Search over 12 antimony-doped crystals that contain arsenic for a gap between filled and empty levels of 0.28 eV, within 0.06 eV. Method: r2SCAN. Program: VASP. One candidate per run.

The distance to the site's neighbours of each candidate is known from earlier calculations. The table lists them.

```
candidate   crystal structure                      defect  mean distance to neighbours (Å)
Al2GaAs3                 P3m1  Sb-doped, cell of 24 atoms                            2.590
In2AsP                 Pmn2_1  Sb-doped, cell of 32 atoms                            2.774
CaZn2As2                P-3m1  Sb-doped, cell of 30 atoms                            2.850
In5As4P                   R3m  Sb-doped, cell of 30 atoms                            2.778
Al5GaAs2P4                 Cm  Sb-doped, cell of 36 atoms                            2.586
In2CuAsSe2              I-4m2  Sb-doped, cell of 30 atoms                            2.656
Al5As2P3                  R3m  Sb-doped, cell of 30 atoms                            2.588
CoAsS                   P2_13  Sb-doped, cell of 24 atoms                            2.435
InAs              zinc blende  Sb-doped, cell of 32 atoms                            2.784
In3AsP2                  Pmm2  Sb-doped, cell of 24 atoms                            2.764
Al4GaInAs6               C222  Sb-doped, cell of 24 atoms                            2.618
ZnSiAs2                 I-42d  Sb-doped, cell of 32 atoms                            2.670
```

For antimony-doped crystals that contain arsenic, earlier results indicate that the gap between filled and empty levels is mostly smaller where the distance to the site's neighbours is larger. The search uses this to decide which candidate to try.

First candidate: Sb-doped Al5GaAs2P4, with 1.74 eV. This is too high. The next candidate is Sb-doped CaZn2As2, whose distance to the site's neighbours is larger, at 2.850 Å. It gives 0.00 eV. Linear estimate: a distance to the site's neighbours of about 2.808 Å. Nearest remaining candidate: Sb-doped InAs, with 2.784 Å. Result: 0.24 eV. Sb-doped InAs gives 0.24 eV, which meets the target. Total: three runs.